## Search among crystals that contain calcium for a target density of states near the Fermi level

Among 13 crystals that contain calcium, a density of states near the Fermi level of 0.87 states/eV per atom (tolerance 0.04 states/eV per atom) is sought. Each candidate is calculated in turn with PBE using SIESTA. Previously calculated mean nearest-neighbour distance for each candidate:

```
candidate                  mean nearest-neighbour distance (Å)
CaCuH3 (cubic perovskite)                               1.9592
Ca2CuI2Cl4 (I4/mmm)                                     2.5859
CaAlSi (P-6m2)                                          2.7130
CaLa (P4/mmm)                                           3.6997
CaPt2 (cubic Laves)                                     2.8858
Ca3In (Fm-3m)                                           3.4939
CaInAu2 (Heusler)                                       3.0621
CaMgH4 (P4/mmm)                                         2.1718
CaSi2 (R-3m)                                            2.6525
Ca2TiReO6 (Fm-3m)                                       2.1189
CaLuAl4Ge4 (P2/m)                                       2.6389
CaPd2As2 (I4/mmm)                                       2.6959
Ca6GaAu (C2/m)                                          3.1408
```

Trend from earlier results, limited to crystals that contain calcium: larger mean nearest-neighbour distance, mostly higher density of states near the Fermi level. Candidates are picked accordingly.

The search starts with CaMgH4, which gives 0.05 states/eV per atom.

This is too low, so the next candidate has a larger mean nearest-neighbour distance: Ca6GaAu, with 3.1408 Å. It gives 0.96 states/eV per atom.

Joining the last two results by a straight line, the target corresponds to a mean nearest-neighbour distance near 3.0450 Å. Next is CaInAu2, at 3.0621 Å, giving 0.38 states/eV per atom.

After three runs, no match was found. The results so far and the rule that guided the search place the wanted mean nearest-neighbour distance between 3.0621 Å and 3.1408 Å, and no untried candidate falls in that range. The closest result was that of Ca6GaAu, at 0.96 states/eV per atom.